The target is an electron affinity of 0.8 eV, within 0.1 eV, among 9 films that contain sulfur. Each candidate is calculated separately with r2SCAN in GPAW 26.7.0. Known values of mean nearest-neighbour distance from earlier calculations:

```json
[
  {"candidate": "BaSnS2(010)", "crystal structure": "P2_1/c", "film": "6.2 Å", "mean nearest-neighbour distance (Å)": 2.681},
  {"candidate": "K2S(111)", "crystal structure": "antifluorite", "film": "12.9 Å", "mean nearest-neighbour distance (Å)": 3.196},
  {"candidate": "Li2S(11-20)", "crystal structure": "P6_3/mmc", "film": "5.8 Å", "mean nearest-neighbour distance (Å)": 2.311},
  {"candidate": "BeS(10-10)", "crystal structure": "wurtzite", "film": "14.8 Å", "mean nearest-neighbour distance (Å)": 2.070},
  {"candidate": "PbSO3(010)", "crystal structure": "P2_1/m", "film": "8.0 Å", "mean nearest-neighbour distance (Å)": 1.731},
  {"candidate": "CsLiS(11-20)", "crystal structure": "P6_3/mmc", "film": "4.3 Å", "mean nearest-neighbour distance (Å)": 2.607},
  {"candidate": "MgS(10-10)", "crystal structure": "wurtzite", "film": "7.0 Å", "mean nearest-neighbour distance (Å)": 2.364},
  {"candidate": "BaS(11-20)", "crystal structure": "NiAs type", "film": "4.4 Å", "mean nearest-neighbour distance (Å)": 2.996},
  {"candidate": "Ga2GeS(110)", "crystal structure": "I-42d", "film": "11.9 Å", "mean nearest-neighbour distance (Å)": 2.407}
]
```

For films that contain sulfur, earlier results link a larger mean nearest-neighbour distance to lower values of electron affinity in most cases, which guides the choice of candidate.

1. The first result, for Li2S(11-20), is 1.8 eV.
2. This is above the target. A candidate with a larger mean nearest-neighbour distance should help, and BaSnS2(010) has one, at 2.681 Å. Its result is 1.6 eV.
3. This is more than the target, which points toward a larger mean nearest-neighbour distance. BaS(11-20), with 2.996 Å, gives 2.1 eV.
4. The result for BaS(11-20) moved away from the target, against the rule of thumb, so the mean nearest-neighbour distance is not all that counts. The search goes on. As the value was above the target, K2S(111) was calculated next, having a larger mean nearest-neighbour distance, 3.196 Å. It gave 0.8 eV.

That meets the target of 0.8 eV, and the search stops after four runs.